## Setting the density of PtSe2 (CdI2 type) through the biaxial strain in the (0001) plane

The goal is a density of 9.834 g/cm³ for PtSe2 (CdI2 type), within 0.005 g/cm³. We look for the biaxial strain in the (0001) plane that gives it. The runs use PBE+D3(BJ) in GPAW. There are runs at 0, +0.5, +1 and +1.5 %. Those are the only settings we can use.

First try: 0 %. That gives 9.897 g/cm³. Right now we are too high. From physics, stretching a crystal usually lowers its density. So the next run should use +1 %. That run gives 9.832 g/cm³. This meets the target 9.834 g/cm³ within the tolerance. No more runs are needed. Interpolating between the runs, exactly 9.834 g/cm³ would come at about +0.969 %.